### Which biaxial strain in the (001) plane gives BaSrHf2O6 (P4/mmm) the mean nearest-neighbour distance we want

Here's the question. At what biaxial strain in the (001) plane does the mean nearest-neighbour distance of BaSrHf2O6 (P4/mmm) reach 2.2028 Å, within 0.0050 Å? We answer it with r2SCAN calculations in VASP. We can't pick any setting we like. We can run at -3, -1.5, 0, +1.5 and +3 %, and only there.

At 0 %, the result is 2.2293 Å. That's our starting point.

Right now we are too high. Here is the physics: stretching a crystal usually moves its atoms apart. That points to -1.5 %. The result is 2.2136 Å.

A linear estimate from the last two runs says about -2.5 %. Closest available is -3 %. It gives 2.1902 Å.

Between -3 % and -1.5 % there is nothing else to try. The target 2.2028 Å lies between them, yet both results miss the tolerance. We report -1.5 %, with 2.2136 Å, as the closest. A straight line between the two suggests -2.2 %.

Here is the full list of runs, in the order they were done.

\begin{tabular}{lr}
\hline
strain (\%) & mean nearest-neighbour distance (Å) \\
\hline
0 & 2.2293 \\
-1.5 & 2.2136 \\
-3 & 2.1902 \\
\hline
\end{tabular}